The question is which of 12 crystals of the CsCl type has a heat capacity at 300 K of 25.1 J/(K·mol of atoms). A tolerance of 0.1 J/(K·mol of atoms) is allowed. Each candidate is calculated one at a time with PET-OMAD-S in UPET 0.3.1. From earlier calculations we have the following volumes per atom.

| candidate | volume per atom (Å³) |
|---|---|
| AlNi | 11.7 |
| SrMg | 35.1 |
| TaV | 15.3 |
| TiBe | 12.3 |
| ZnAu | 15.3 |
| AlOs | 13.4 |
| BePd | 11.0 |
| TiRe | 14.7 |
| ScAl | 18.7 |
| YAl | 22.6 |
| ScZn | 18.0 |
| ZrRu | 16.8 |

Among crystals of the CsCl type, a larger volume per atom mostly goes with a higher heat capacity at 300 K. Earlier results show this. We use it to pick the next candidate.

The first calculation is for AlNi. It yields 23.0 J/(K·mol of atoms).

The value is too low. We choose ScAl, whose volume per atom is larger, at 18.7 Å³. It returns 23.0 J/(K·mol of atoms).

Too low. The next candidate needs a larger volume per atom. We take YAl, at 22.6 Å³. The result is 23.7 J/(K·mol of atoms).

This is too low. So a crystal with a larger volume per atom comes next. That is SrMg, with a volume per atom of 35.1 Å³. It gives 25.1 J/(K·mol of atoms).

That is the crystal we wanted. The search took four runs.